# Searching crystals that contain strontium for a target volume per atom

Which of 8 crystals that contain strontium has a volume per atom of 15.101 Å³, within 0.500 Å³? We calculate the volume per atom one candidate at a time with MACE-MPA-0 in MACE.

The table below lists the mean atomic mass of each candidate, which is already known.

| candidate | structure | mean atomic mass (u) |
|---|---|---|
| BaSr3Sn4O12 | P-42m | 53.35 |
| Ba3SrBi2 | Immm | 152.93 |
| BaSrPb2O6 | Pmma | 73.53 |
| Ba3SrZr2Sn2O12 | I4mm | 55.57 |
| Sr2LaTaP4 | C2/m | 77.37 |
| SrTi2PbO6 | P4mm | 48.65 |
| BaSrGa2As2 | Pm | 85.71 |
| SrSb2O6 | P-31m | 47.46 |

Earlier results for crystals that contain strontium show that those with a higher mean atomic mass mostly have a larger volume per atom. This guides the choice of candidates.

For BaSrPb2O6, the first candidate, the result is 15.899 Å³. Too high. Moving to a lower mean atomic mass, we try Ba3SrZr2Sn2O12 (55.57 u) and get 14.874 Å³. Here the search ends, since this is the crystal that was looked for.